### HfPbSO2 (P4/mmm): the lattice parameter a as a function of the pressure

The aim is to find the pressure at which HfPbSO2 (P4/mmm) has a lattice parameter a of 4.102 Å, to within 0.004 Å. Each run uses PBE in VASP. Only the settings 0, 3, 6, 9 and 12 GPa can be computed.

Run one is made at 0 GPa and gives 4.127 Å.

It is established that pressure usually shortens the lattice parameters. With the value so far too high, the search continues at 3 GPa. The result is 4.104 Å.

This meets the tolerance. The search is complete.